The target was a formation energy of -2.418 eV/atom, within 0.090 eV/atom, among 12 crystals of space group P4/nmm. Each candidate was calculated separately with RPA@r2SCAN in VASP 6.6.1. Before these calculations, all structures had been relaxed using r2SCAN. The table below gave the known mean atomic mass of each candidate.

\begin{tabular}{lr}
\hline
candidate & mean atomic mass (u) \\
\hline
NaZnP & 39.8 \\
SrHF & 35.9 \\
CoSiGe & 53.2 \\
MgHF & 14.8 \\
WMoSi4 & 65.4 \\
NiSiGe & 53.1 \\
NaMgP & 26.1 \\
In2AsP & 83.9 \\
CaHF & 20.0 \\
TaWSi4 & 79.5 \\
NbPd & 99.7 \\
CaFeAsF & 47.5 \\
\hline
\end{tabular}

Since earlier results for crystals of space group P4/nmm had mostly paired a higher mean atomic mass with a higher formation energy, this relation was used to pick the next candidate. CaFeAsF was calculated first and gave -1.901 eV/atom. The value lay above the target. SrHF, with a lower mean atomic mass of 35.9 u, was calculated next and gave -2.403 eV/atom. With this result, the crystal that had been sought was found after two runs.